At what pressure does the lattice parameter c of BN (P6_3/mmc) reach 6.057 Å, within 0.030 Å? Calculations with rev-vdW-DF2 in VASP 6.6.1 answer this. Only a limited set of settings is available. It consists of 0, 1.5, 3 and 4.5 GPa.

The first run, at 0 GPa, gives 6.548 Å. Our value is too high. Because pressure usually shortens the lattice parameters, the search moves toward 1.5 GPa. That run gives 6.326 Å.

By a straight line through the last two points, the target lies at about 3.3 GPa. The run at 3 GPa, the nearest setting, gives 6.168 Å. Next comes a linear estimate. The last two runs point to about 4.1 GPa. At 4.5 GPa, the closest setting, the result is 6.044 Å. That is close enough to 6.057 Å. The search stops after four runs.